## Screening crystals of space group P-43m by minimum direct gap

The target is a minimum direct gap of 3.60 eV, within 0.10 eV, and the candidates are 10 crystals of space group P-43m. Calculations with RPBE in Elk are run for one of them at a time. Before these calculations, the structures had been relaxed with a different method, PBEsol.

We already know the mean atomic mass of all candidates, as follows.

| candidate | mean atomic mass (u) |
|---|---|
| Al3InP4 | 40.0 |
| VCu3Te4 | 94.0 |
| Al4AsP3 | 34.5 |
| VCu3S4 | 46.2 |
| Ga3InP4 | 56.0 |
| VCu3Se4 | 69.7 |
| AlB3N4 | 14.4 |
| InB3N4 | 25.4 |
| Al4SbP3 | 40.3 |
| Al4P3N | 26.9 |

In earlier results for crystals of space group P-43m, the mean atomic mass and the minimum direct gap mostly move in opposite directions: a higher mean atomic mass tends to come with a smaller minimum direct gap. This informs which candidate we take.

The search begins with VCu3S4, whose minimum direct gap turns out to be 1.42 eV. Too low. The next candidate, InB3N4, has a lower mean atomic mass of 25.4 u and gives 3.48 eV. We are below the target, so we move to a lower mean atomic mass and take AlB3N4 (14.4 u). The result is 3.65 eV. So this is the crystal in question, and no further candidates need to be checked.